## A survey of crystals that contain silicon for a chosen mean nearest-neighbour distance

Out of 13 crystals that contain silicon, we look for a crystal whose mean nearest-neighbour distance comes to 2.57 Å, allowing 0.03 Å. Its mean nearest-neighbour distance is computed candidate by candidate with PET-OMat-S in UPET.

The following table gives the known mean atomic mass of each candidate.

| candidate | mean atomic mass (u) |
|---|---|
| Si2Pb (C2/m) | 87.8 |
| Si5Sn4C (Cm) | 62.7 |
| HfSi2O6 (C222) | 36.7 |
| MgSiAs2 (I-42d) | 50.6 |
| ZrHfSiGe (Pmmm) | 92.6 |
| Ni3Pt3Si2 (Pmmm) | 102.2 |
| Si4Ge (C2) | 37.0 |
| TiIr6SiGe5 (P-6m2) | 122.5 |
| SiSn6Pb5 (P1) | 148.0 |
| Zr2Hf4TiIrSi8 (Pm) | 85.1 |
| LaPtSi (I4_1md) | 120.7 |
| ZnGa6SiN8 (P-42m) | 39.0 |
| Ir3Ru2Si10 (I4/mmm) | 70.6 |

Among crystals that contain silicon, a higher mean atomic mass has mostly gone together with a larger mean nearest-neighbour distance in earlier results, and the search uses this to decide which candidate to try.

We start with Si2Pb, for which the calculation gives 2.46 Å. The result falls short of the target. We therefore choose Ni3Pt3Si2, with its higher mean atomic mass of 102.2 u, and the calculation gives 2.59 Å. Because this result meets the target of 2.57 Å within the tolerance, this crystal is the one the search was after.